Using SevenNet-0 in SevenNet, I looked for the pressure at which the density of Co3RuSi8 (R-3m) equals 5.306 g/cm³ to within 0.010 g/cm³. The settings available to me were limited to 0, 2, 4, 6 and 8 GPa.

My first run, at 0 GPa, gives 5.183 g/cm³. So far the value was too low. It is well established that pressure raises the density, so the next setting to try was 2 GPa, and it gave 5.246 g/cm³. By a straight line through the last two points, the target should lie around 3.9 GPa. At 4 GPa, the nearest setting, the result is 5.308 g/cm³. That result lies within the tolerance, so three runs were all it took.